The task here is to find the biaxial strain in the (0001) plane that brings the mean nearest-neighbour distance of MoTeSe (P3m1) to 2.620 Å, with a tolerance of 0.001 Å. The answer comes from calculations with PET-OMat-S+D3(BJ) using UPET. Calculations are available only at the following settings: -1.5, -0.75, 0, +0.75 and +1.5 %.

A first run at 0 % yields 2.609 Å. The value so far is too low. Since stretching a crystal usually moves its atoms apart, the next setting should lie on the side this indicates, so we try +0.75 %. It gives 2.614 Å. Taking the last two runs and joining them with a straight line, we expect the target at roughly +1.65 %. The closest available setting, +1.5 %, gives 2.619 Å. This lies close enough to the target, and we stop here.

The following table gathers every run from this section, in the order in which it was performed.

```
strain (%)  mean nearest-neighbour distance (Å)
0                                         2.609
0.75                                      2.614
1.5                                       2.619
```